### Which pressure gives TiO2 (Fd-3m) the volume per atom I want

At which pressure does the volume per atom of TiO2 (Fd-3m) reach 24.2 Å³, within 0.1 Å³? I answered this with Buckingham calculations in LAMMPS. The only settings available for runs are 0, 1.5, 3 and 4.5 GPa.

The first run, at 0 GPa, gives 25.5 Å³.
The result so far is too high. Since pressure lowers the volume per atom, I moved to 3 GPa, which gives 24.6 Å³.
The linear estimate from the last two points is about 4.3 GPa. I ran the closest available setting, 4.5 GPa, and got 24.3 Å³.
This lies within the tolerance, which ends the search after three runs.